## Finding the biaxial strain in the (001) plane that gives CoNiSi2 (Pmc2_1) a chosen volume per atom

We ask at which biaxial strain in the (001) plane the volume per atom of CoNiSi2 (Pmc2_1) reaches 12.044 Å³, within 0.010 Å³, and answer with PET-OMat-S calculations in UPET. We restrict the search to -1, -0.5, 0, +0.5 and +1 %, since these are the only settings at which a run is possible.

We begin at 0 %, which gives 11.916 Å³. So far the result is too low. We know that stretching a crystal usually gives it more volume. This points us to +0.5 %, and the run there gives 11.986 Å³.

If we draw a straight line through the last two results, it hits the target near +0.91 %. At +1 %, the nearest setting, we obtain 12.049 Å³. With this value inside the tolerance, the search is complete after three runs.

The following table gathers each of these runs in the sequence we performed them.

| strain (%) | volume per atom (Å³) |
|---|---|
| 0 | 11.916 |
| 0.5 | 11.986 |
| 1 | 12.049 |